We want the thickness of a film with (100) faces that brings the minimum direct gap of GaAlP2 (P-4m2) to 2.129 eV, with a tolerance of 0.030 eV. To find it, we run calculations with HSE06@PBE in GPAW at several settings. Before these calculations, the crystal structures had been relaxed with PBE. Only the settings 5.8, 9.7, 13.6 and 17.5 Å are open to us, so we work with these.

Our first try is at 5.8 Å, and it comes out at 1.383 eV. We began at one end of the range and got a value below the target. The search can only continue in one direction now. Trying 9.7 Å gives 2.131 eV. This is within the tolerance, so the search ends here.